We seek the pressure at which BeO (wurtzite) attains a mean nearest-neighbour distance of 1.618 Å to within 0.001 Å, determining it through LDA calculations in ABINIT. Because runs can be performed only at 0, 3, 6 and 12 GPa, the discussion that follows is confined to these settings.

The opening run is made at 0 GPa and returns 1.625 Å. The result so far was too high, and since pressure usually brings the atoms closer together, the next run used 3 GPa, which gave 1.619 Å. This value is within the tolerance of the target, so no further runs were needed, and the search was complete after two runs.